Picking a crystal from sheets that contain sulfur by its minimum direct gap

The task is to find, among 15 sheets that contain sulfur, one whose minimum direct gap is 1.206 eV, within 0.060 eV. Candidates are calculated one after another with rev-vdW-DF2 in VASP. The table below lists the mean nearest-neighbour distance for each candidate, taken from earlier calculations.

<table>
<tr><th>candidate</th><th>form</th><th>mean nearest-neighbour distance (Å)</th></tr>
<tr><td>Ge5Sn3Se5S3</td><td>2 layers</td><td>2.5696</td></tr>
<tr><td>PdS2</td><td>2 layers</td><td>2.1829</td></tr>
<tr><td>ZrHfS4</td><td>2 layers</td><td>2.5462</td></tr>
<tr><td>Pb3SO6</td><td>2 layers</td><td>1.8826</td></tr>
<tr><td>BiSb3Te3S3</td><td>single layer</td><td>2.8423</td></tr>
<tr><td>W3TeSe2S3</td><td>2 layers</td><td>2.4845</td></tr>
<tr><td>ZrS3</td><td>single layer</td><td>2.3479</td></tr>
<tr><td>PdPt3S8</td><td>single layer</td><td>2.3940</td></tr>
<tr><td>HfSn2S6</td><td>2 layers</td><td>2.5682</td></tr>
<tr><td>Sn3Se4S2</td><td>2 layers</td><td>2.6547</td></tr>
<tr><td>HfSn2SeS5</td><td>2 layers</td><td>2.5744</td></tr>
<tr><td>In6Se5S</td><td>2 layers</td><td>2.6393</td></tr>
<tr><td>Hg4TeSO8</td><td>single layer</td><td>1.8238</td></tr>
<tr><td>Bi2Sb2Te5S</td><td>2 layers</td><td>2.9937</td></tr>
<tr><td>Ga4Se3S</td><td>2 layers</td><td>2.4302</td></tr>
</table>

For sheets that contain sulfur, earlier results show that the minimum direct gap is mostly smaller where the mean nearest-neighbour distance is larger. We let this guide the search.

Candidate one: HfSn2SeS5. Result: 1.078 eV.

That's too low, so next is a crystal with a smaller mean nearest-neighbour distance: ZrHfS4, at 2.5462 Å. It gives 1.044 eV.

This step, to ZrHfS4, went against the expected trend and away from the target. So the mean nearest-neighbour distance is only part of the picture, and the search continues. Because the result is too low, W3TeSe2S3 is calculated next. Its mean nearest-neighbour distance of 2.4845 Å is smaller, and it yields 0.716 eV.

With W3TeSe2S3, the value moved the wrong way despite the guide, which shows that the mean nearest-neighbour distance does not decide everything. We carry on. Because the result is too low, PdS2 is calculated next. Its mean nearest-neighbour distance of 2.1829 Å is smaller, and it yields 1.241 eV.

This is the crystal we were looking for, so the search ends here.